## Finding the thickness of a film with (11-20) faces that gives ScAlN2 (P3m1) a set surface energy

Find, with SevenNet-0 in SevenNet, the thickness of a film with (11-20) faces that gives ScAlN2 (P3m1) a surface energy of 1.40 J/m² within 0.01 J/m². Runs can be made at 5, 6.7, 8.3 and 10 Å only.

First, at 6.7 Å, the result is 1.24 J/m². Too low, but which way to go is not yet known. At 10 Å: 1.15 J/m². The last step led away from the target. The other side, at 5 Å, gives 1.40 J/m². This meets the target: 5 Å gives 1.40 J/m², after three runs.

In order, the runs were as follows.

| thickness (Å) | surface energy (J/m²) |
|---|---|
| 6.7 | 1.24 |
| 10 | 1.15 |
| 5 | 1.40 |